At which shear strain between [001] and [100] does the mean nearest-neighbour distance of MnCoPt6 (P4/mmm) reach 2.647 Å, within 0.006 Å? I answer this with PBEsol calculations in VASP. I can only run the calculations at 0, +2.25, +4.5 and +6.75 %, so the answer must be picked from these settings.

Starting at 0 %, I obtain 2.713 Å. Too high on the first run, at a setting that cannot be pushed further: so the remaining candidates all lie on one side. The next run uses +4.5 % and gives 2.658 Å.

The last step went the right way but not far enough, so I go further, to +6.75 %. This gives 2.628 Å. No setting reaches the target within the tolerance. The neighbouring settings +4.5 % and +6.75 % give results on either side of 2.647 Å, but neither is close enough. The closest is +4.5 %, with 2.658 Å. A straight line between the two results reaches 2.647 Å at about +5.3 %.